# Volume per atom of FeCoNiPt (Pmmm) as a function of biaxial strain in the (010) plane

We look for the biaxial strain in the (010) plane at which FeCoNiPt (Pmmm) has a volume per atom of 11.661 Å³. A deviation of up to 0.020 Å³ is accepted. Each run is a PBEsol calculation with VASP 6.6.1. Only the settings -2.4, -1.2, 0, +1.2 and +2.4 % are available for runs.

We start at +1.2 %. The result is 12.023 Å³. The last result is too high. The relevant physics is that stretching a crystal usually gives it more volume. 0 % lies on the side this suggests. Its result is 11.909 Å³.

Drawing a straight line through the last two results gives about -2.6 %. The next run is at -2.4 %, the nearest option. The result is 11.662 Å³. That is within the tolerance of the target. The search ends here.